## Target volume per atom of Na2Ag2BrCl3 (Pmm2) and the biaxial strain in the (001) plane that yields it

We search for the biaxial strain in the (001) plane at which the volume per atom of Na2Ag2BrCl3 (Pmm2) reaches 24.2 Å³ within 0.1 Å³, using PBE calculations in VASP 6.6.1. The available settings are limited to 0, +0.8, +1.6 and +2.4 %.

Our starting point is 0 %, with a result of 23.5 Å³.
The current value is too low. Since stretching a crystal usually gives it more volume, the next run uses +1.6 % and gives 23.9 Å³.
A straight line through the last two runs reaches the target at about +2.80 %. The nearest available setting is +2.4 %, which gives 24.1 Å³.
This satisfies the tolerance, and the search concludes.